## Looking through crystals of space group R3m for the right minimum direct gap

The task here is to pick out, from 8 crystals of space group R3m, one with a minimum direct gap of 1.367 eV to within 0.050 eV. The minimum direct gap is calculated one crystal after another, using vdW-DF-cx in SIESTA.

We already have the mean nearest-neighbour distance for all candidates from earlier calculations:

| candidate | mean nearest-neighbour distance (Å) |
|---|---|
| B4SbAs2P | 2.0697 |
| GePbSeS | 2.8319 |
| InTe | 2.8345 |
| WTeS | 2.5410 |
| ZnCdSe2 | 2.5016 |
| WS2 | 2.4187 |
| ScInH2F2 | 2.0368 |
| Mg2PI | 2.5771 |

For crystals of space group R3m, previous results show the minimum direct gap is mostly smaller where the mean nearest-neighbour distance is larger. We use this to pick the next candidate.

Candidate 1 is ZnCdSe2, with a minimum direct gap of 0.803 eV.

The result is below the target, so the next candidate should have a smaller mean nearest-neighbour distance. B4SbAs2P has 2.0697 Å and comes out at 1.391 eV.

So B4SbAs2P it is, with 1.391 eV, close enough to 1.367 eV. That took two runs.